For Al4C3 (R-3m), which pressure gives an elastic constant C12 of 149.7 GPa? Within 4.0 GPa is close enough. Calculations with PET-OMAD-S in UPET 0.3.1 will tell. Calculations can be run at 0, 5, 10, 15 and 20 GPa, and at no other setting.

We start at 0 GPa. The result is 132.0 GPa.

Starting at an extreme setting gave a value that was too low. Only one direction is now open. The next run uses 5 GPa and returns 152.2 GPa. This is within the tolerance, so the search ends.